**Picking one of the crystals that contain copper by its mean nearest-neighbour distance**

Question: which of 12 crystals that contain copper reaches a mean nearest-neighbour distance of 2.4717 Å, within 0.0300 Å? Candidates are taken one by one and calculated with PBE in the unnamed code. The table below gives the known mean atomic mass of each candidate.

```
candidate,structure,mean atomic mass (u)
InCoCuSb,Pmn2_1,90
Cu3Se2,P-42_1m,70
Cu5AgSn2,Pmm2,83
InCu,CsCl type,89
Al3Cu5,P-6m2,50
InCu6Sn,Pmm2,77
AlCu2Ag,Cmmm,65
CaLaCu4Ge4,C2/m,72
Mn4Fe3Co4Ni4Cu,I4mm,58
Cu3SeS2,P3m1,56
HfCu2GeO4,P-3m1,55
Cu2GePbO4,P-3m1,59
```

For crystals that contain copper, earlier results suggest that mean atomic mass and mean nearest-neighbour distance rise together: a higher mean atomic mass usually means a larger mean nearest-neighbour distance. This is how the candidates are chosen. Candidate 1 is HfCu2GeO4. The calculation gives 1.9167 Å. The value falls short, so the next choice is Cu5AgSn2, with a higher mean atomic mass of 83 u. It comes out at 2.6750 Å. A linear estimate through the last two points gives a mean atomic mass of about 75 u. The remaining crystal closest to that is InCu6Sn, at 77 u. It comes out at 2.5893 Å. The linear estimate from the last two results is a mean atomic mass of about 69 u. The closest remaining candidate is Cu3Se2 (70 u). It gives 2.4629 Å. The result is within the tolerance. This is the crystal we were searching for.